Problem: which of 10 crystals of three elements has a maximum zone-centre phonon frequency without LO shift of 169.6 cm⁻¹, within 30.0 cm⁻¹? I calculate the maximum zone-centre phonon frequency without LO shift with PET-OMAD-S in UPET, one candidate at a time.

The table below shows the volume per atom for every candidate, taken from earlier calculations.

| candidate | volume per atom (Å³) |
|---|---|
| MgHgTe2 (P6_3mc) | 33.95 |
| K2MoO4 (spinel) | 17.27 |
| Al2CuAu (P2/m) | 14.77 |
| MgCdTe2 (P4/mmm) | 26.39 |
| Si3Ge3Sn4 (Imm2) | 26.30 |
| TiWO5 (I4mm) | 17.38 |
| Cd3Te2Se (P-3m1) | 25.41 |
| LiGaSb (P6_3/mmc) | 20.23 |
| TaNbAs2 (Pm) | 19.60 |
| MgSiAs2 (P3m1) | 23.90 |

Among crystals of three elements, a larger volume per atom has mostly gone with a lower maximum zone-centre phonon frequency without LO shift in earlier results, and this guides my choice. My first choice is MgSiAs2, which gives 428.4 cm⁻¹. To bring the value down I need a larger volume per atom, so I calculate MgCdTe2 (26.39 Å³) and find 162.5 cm⁻¹. This crystal meets the requirement, and the search ends.